Which biaxial strain in the (100) plane gives Zr2Nb3C2N3 (I4mm) an in-plane stress of -13.272 GPa? A deviation of up to 2.000 GPa is accepted. The in-plane stress is calculated with r2SCAN in VASP 6.6.1. The available settings are -3, -1.5, +1.5 and +3 %. No others can be computed.

Start at -1.5 %. This gives -7.890 GPa.

The value so far is too high. Since more stretching needs more tensile stress, the next setting is -3 %. It gives -16.796 GPa. The search ends without a match. The target, -13.272 GPa, lies between the results for -3 % and -1.5 %, and both miss the tolerance. Closest: -3 %, giving -16.796 GPa. Linear interpolation puts the target near -2.4 %.